Density of YS (rock salt) as a function of share of S replaced by Se

At which share of S replaced by Se does the density of YS (rock salt) reach 5.669 g/cm³, within 0.060 g/cm³? Calculations with PBEsol in VASP 6.6.1 answer this. Runs are possible only at 0, 33.3, 66.7 and 100 %.

First run: at 0 %, the value is 4.941 g/cm³. The first run sat at the edge of the available settings. Its value came out too low. All remaining candidates lie on one side, and 33.3 % is next. It yields 5.341 g/cm³. A linear estimate from the last two runs points to about 61 %. We run at 66.7 %, the closest setting available. The result is 5.703 g/cm³. This result meets the target. The search stops after three runs.